# Strain along [0001] under uniaxial stress required for a target volume per atom in InAuTeSe (R3m)

The aim was a volume per atom of 32.389 Å³ for InAuTeSe (R3m), with a tolerance of 0.040 Å³, reached by varying the strain along [0001] under uniaxial stress. All runs were done in GPAW at the PBE level. Runs were available for 0, +0.8, +1.6 and +2.4 %, and only for these.

A first run was made at 0 %. It gave 32.150 Å³.

The value so far was too low. Because stretching a crystal usually gives it more volume, the next run used +1.6 %, which gave 32.651 Å³.

A straight line through the last two runs reached the target at about +0.76 %. The nearest available setting was +0.8 %, which gave 32.394 Å³.

The result lay within the tolerance of the target, so no further runs were made.